# Setting the lattice parameter a of Ge (P6_3/mmc) by varying the share of Ge replaced by C

The aim is the share of Ge replaced by C at which Ge (P6_3/mmc) has a lattice parameter a of 2.483 Å, to within 0.070 Å. Calculations use PBEsol in GPAW. The available settings are 0, 25, 62.5, 87.5 and 100 %. No other setting can be run.

Starting at 25 %, the result is 3.573 Å.
That lies above the target. To find the direction, a second run is made at 0 %, and it gives 4.006 Å.
A linear estimate puts the target at roughly 88 %, so the next run is at 87.5 %, the closest setting. It gives 2.671 Å.
The last two runs, joined by a straight line, point to about 100 %. At 100 %, the nearest available setting, the result is 2.497 Å.
Since the result is within the tolerance, the search ends.